**A search among single layers for a given ionisation energy**

The task is to identify which of 14 single layers has an ionisation energy within 0.100 eV of 5.174 eV, calculating the ionisation energy with PW91 in GPAW for one candidate at a time. For each candidate, the band gap is known from earlier calculations:

```json
[
  {"candidate": "GaSBr", "band gap (eV)": 1.474},
  {"candidate": "Ge6Te5S", "band gap (eV)": 0.971},
  {"candidate": "BP", "band gap (eV)": 0.906},
  {"candidate": "HfTe2", "band gap (eV)": 0.000},
  {"candidate": "Mg2GeBr6", "band gap (eV)": 3.129},
  {"candidate": "ZrHf2S6", "band gap (eV)": 1.255},
  {"candidate": "BiSBr", "band gap (eV)": 1.696},
  {"candidate": "AlN", "band gap (eV)": 2.883},
  {"candidate": "ZnCdCl4", "band gap (eV)": 4.023},
  {"candidate": "InCl3", "band gap (eV)": 3.756},
  {"candidate": "MgCl2", "band gap (eV)": 5.996},
  {"candidate": "GaP", "band gap (eV)": 0.979},
  {"candidate": "Ge6TeS5", "band gap (eV)": 1.183},
  {"candidate": "W3MoO8", "band gap (eV)": 1.190}
]
```

For single layers, earlier results indicate that the ionisation energy is mostly higher where the band gap is larger. The choice of candidates follows this trend.

1. The first candidate is GaP, with an ionisation energy of 5.374 eV.
2. The result exceeds the target. Moving to a smaller band gap, we take BP (0.906 eV), which gives 5.154 eV.

This value matches the target of 5.174 eV within the tolerance, so the search ends with this crystal.